Among 12 crystals of space group Amm2, a crystal with a density of 6.1 g/cm³, within 0.3 g/cm³, is sought. Each density comes from a MACE-MPA-0 calculation in MACE, done one candidate after another.

The mean atomic mass of each candidate is already known and is listed below.

```
candidate     mean atomic mass (u)
Fe2CoPt                       91.4
BaSrTa2O6                     68.3
Hf2Ta3N5                      97.0
La4Se3O4                      77.9
BeSiCO                        16.3
MnFeNi3PdPt2                  97.9
Y3BiSeSO4                     65.1
MgZn7O8                       38.1
Sr2ZrTiO6                     41.0
Sr5CaGeSnO2                   70.2
Ge3Sn4C                       88.1
La3Rh3Sn2Sb                  120.5
```

For crystals of space group Amm2, earlier results indicate that the density is mostly higher where the mean atomic mass is higher, which informs the choice of candidate.

The first candidate is Sr2ZrTiO6, with a density of 5.0 g/cm³. Too low. Next comes Y3BiSeSO4, whose mean atomic mass is higher at 65.1 u, and it gives 6.1 g/cm³. With the target of 6.1 g/cm³ met within the tolerance, this crystal is the one that was looked for.